## Choosing the number of layers to tune the ionisation energy of LiHO (P4/nmm)

Using GPAW 26.7.0 and HSE06@PBE, we sought the number of layers at which the ionisation energy of LiHO (P4/nmm) comes to 6.421 eV, with a tolerance of 0.010 eV. Prior to these runs, each structure was relaxed with r2SCAN+D3(BJ). We can run at 1, 2, 3 and 4 layers and at no other setting.

The run at 4 layers comes first and gives 6.337 eV. Since the first run was already at an end of the range and came out too low, all remaining settings lie on one side. 3 layers is next and gives 6.362 eV. Still short of the target after the last step, we go further to 2 layers, which yields 6.421 eV. The result is within tolerance, which ends the search after three runs.